**The density of In4SbPN2 (Cm) as a function of biaxial strain in the (001) plane**

The question here: at what biaxial strain in the (001) plane does the density of In4SbPN2 (Cm) reach 6.14 g/cm³, within 0.01 g/cm³? We answer it with LDA calculations in SIESTA 5.4.2. Only the settings -1, 0, +1 and +2 % can actually be computed here.

Starting at +1 %, we obtain 6.09 g/cm³. We are too low at the moment. Recall that stretching a crystal usually lowers its density. Following that, we try -1 % next, which gives 6.18 g/cm³. A linear estimate from the last two points puts the target near -0.1 %, so we run at 0 %, the closest setting, and get 6.14 g/cm³. This lands close enough to 6.14 g/cm³, and we stop.